## Search among crystals that contain manganese for a set density of states near the Fermi level

We search 9 crystals that contain manganese for a density of states near the Fermi level of 0.86 states/eV per atom, allowing 0.02 states/eV per atom. The density of states near the Fermi level of each candidate is computed separately with PW91 in GPAW. The crystal structures had been relaxed with PBEsol before these calculations. The known mean atomic mass of all candidates is listed in the following table.

| candidate | structure | mean atomic mass (u) |
|---|---|---|
| MnFePd | P3m1 | 72.40 |
| YMnAl | P4/nmm | 56.94 |
| Mn2Au3Ir3 | P-4m2 | 159.68 |
| MnSi | P2_13 | 41.51 |
| MnFeNi3Pd3 | Amm2 | 75.77 |
| YMnGa | P4/nmm | 71.19 |
| NbMn2FeO6 | R3 | 35.46 |
| Mn6GeSnC2 | P4/mmm | 54.50 |
| VMnO4 | Cmmm | 28.31 |

The choice is guided by earlier results for crystals that contain manganese: where the mean atomic mass is higher, the density of states near the Fermi level is mostly higher as well.

The first candidate is MnFeNi3Pd3, and its density of states near the Fermi level comes out as 0.67 states/eV per atom. Too low. The next choice is Mn2Au3Ir3, whose mean atomic mass of 159.68 u is higher, and its result is 0.85 states/eV per atom. This crystal falls within the tolerance and is therefore the match. The search took two runs.